Which of the crystals that contain silicon meets a target density

We look for the crystal among 14 crystals that contain silicon whose density is 5.7 g/cm³, within 0.3 g/cm³, and calculate the density of one candidate at a time with PBEsol in VASP 6.6.1. For every candidate, the mean atomic mass is available beforehand and appears in the table below.

<table>
<tr><th>candidate</th><th>mean atomic mass (u)</th></tr>
<tr><td>SiGeO4 (Pc)</td><td>27.5</td></tr>
<tr><td>Li4Ti2SiGeO10 (P-4m2)</td><td>21.3</td></tr>
<tr><td>Ta2Co3Si4 (P-3m1)</td><td>72.3</td></tr>
<tr><td>Ta4Si7Ge (Imm2)</td><td>82.8</td></tr>
<tr><td>TaMnSi2Pb2 (C2/m)</td><td>117.7</td></tr>
<tr><td>MgZnSi2Sb4 (I-4)</td><td>79.1</td></tr>
<tr><td>HfCoWSi2 (I-4m2)</td><td>95.5</td></tr>
<tr><td>ZrTi7Si8 (Amm2)</td><td>40.7</td></tr>
<tr><td>Co2Pd2SiGe (P3m1)</td><td>71.9</td></tr>
<tr><td>Zr3Hf5Si8 (Pm)</td><td>86.9</td></tr>
<tr><td>Ta2MoSi6 (I4/mmm)</td><td>69.6</td></tr>
<tr><td>SiGeSn2O8 (Imm2)</td><td>38.8</td></tr>
<tr><td>HfCoNiSi2 (Cmme)</td><td>70.5</td></tr>
<tr><td>CoSi2 (fluorite)</td><td>38.4</td></tr>
</table>

For crystals that contain silicon, earlier results link a higher mean atomic mass to a higher density in most cases, and the search relies on this link.

The first candidate is Ta2Co3Si4, and its density is 8.6 g/cm³. Since the value is too high, the search moves to ZrTi7Si8, whose mean atomic mass is lower at 40.7 u. Its result is 4.6 g/cm³. The value lies below the target, and Ta2MoSi6, with a higher mean atomic mass of 69.6 u, comes next. The calculation yields 8.2 g/cm³. No untried candidate has a mean atomic mass between 40.7 u and 69.6 u, the range in which the results so far and the guiding rule place the wanted crystal. The search therefore ends here, after three runs. It comes closest to the target of 5.7 g/cm³ with ZrTi7Si8, at 4.6 g/cm³.